# Search among point defects in crystals that contain lanthanum for a target defect formation energy

Aim of this series: pick out, from 15 point defects in crystals that contain lanthanum, a crystal with a defect formation energy of 4.89 eV within 0.30 eV, calculating one candidate at a time with MACE-MPA-0 in MACE.

For each candidate the outward shift of the neighbours had been calculated before. The table gives these values.

```
candidate   crystal structure                                      defect  mean outward shift of neighbours (Å)
LiLa4AuO8                Cmmm  La vacancy (site 2 of 2), cell of 27 atoms                                 0.236
LaPbB12                P4/mmm   B vacancy (site 2 of 3), cell of 27 atoms                                 0.036
La2Se2S                 P-6m2          S-on-Se antisite, cell of 35 atoms                                -0.067
La3YO6                   P3m1   O vacancy (site 4 of 6), cell of 29 atoms                                 0.171
LaC2                   I4/mmm                La vacancy, cell of 23 atoms                                 0.051
LaCe2O3                 P-3m1                Ce vacancy, cell of 23 atoms                                 0.111
La2CdNiSb4              P-4m2         Ni-on-Cd antisite, cell of 32 atoms                                -0.081
La2ReO5                  P4/n   O vacancy (site 3 of 4), cell of 31 atoms                                 0.189
LaCuSeO                P4/nmm         Cu-on-Se antisite, cell of 32 atoms                                -0.178
LaB6                    Pm-3m                 B vacancy, cell of 27 atoms                                 0.010
LaYAl2O6                  R32   O vacancy (5-fold site), cell of 39 atoms                                 0.090
LaCrAsS                P4/nmm                La vacancy, cell of 31 atoms                                -0.067
RbLaAu4O8                 I-4   O vacancy (site 2 of 2), cell of 27 atoms                                -0.198
LaBN2                     P-1   B vacancy (site 1 of 3), cell of 23 atoms                                -0.060
La2FeRuSi2              P-4m2         Fe-on-La antisite, cell of 24 atoms                                -0.015
```

Earlier results for point defects in crystals that contain lanthanum showed that those with a larger outward shift of the neighbours mostly had a higher defect formation energy. This guided the choice of candidates. A first calculation on the La vacancy in LiLa4AuO8 gave a defect formation energy of 11.92 eV. Too high, so a crystal with a smaller outward shift of the neighbours was taken next: the B vacancy in LaBN2 (outward shift of the neighbours -0.060 Å). It gave 5.10 eV. The value fell within the tolerance, so the search ended with this crystal.